SevenNet-0 calculations in SevenNet 0.13.0 are used to find at which pressure the lattice parameter c of ReMoO5 (Cc) equals 5.4530 Å, within 0.0040 Å. The accessible settings are limited to 0, 2, 4 and 8 GPa, and no intermediate values can be run.

A first run at 0 GPa yields 5.4769 Å.

Because pressure usually shortens the lattice parameters, a value that is too high indicates which side to search next. The choice is 4 GPa, giving 5.4336 Å.

Next, a linear estimate through the last two runs gives about 2.2 GPa, so the run is made at 2 GPa, the nearest available. It gives 5.4545 Å.

This is within the tolerance of the target, and the search ends.

Listed in the following table are all runs, in the order they were made.

| pressure (GPa) | c (Å) |
|---|---|
| 0 | 5.4769 |
| 4 | 5.4336 |
| 2 | 5.4545 |